The goal is to find the strain along [11-20] under uniaxial stress at which the band gap for BN (wurtzite) comes to 5.00 eV, within 0.01 eV. I ran PBE calculations in FLEUR at several settings. Before these calculations, the structures had been relaxed with PBEsol, which is another method. Runs are limited to -3, -2, -1 and 0 %, and no other settings are available.

Starting at 0 %, the result is 5.18 eV. Since the first run used an extreme setting and its value was too high, the search can only move one way from there. The next run, with -2 %, gave 4.99 eV. That's within the tolerance, so the search is done.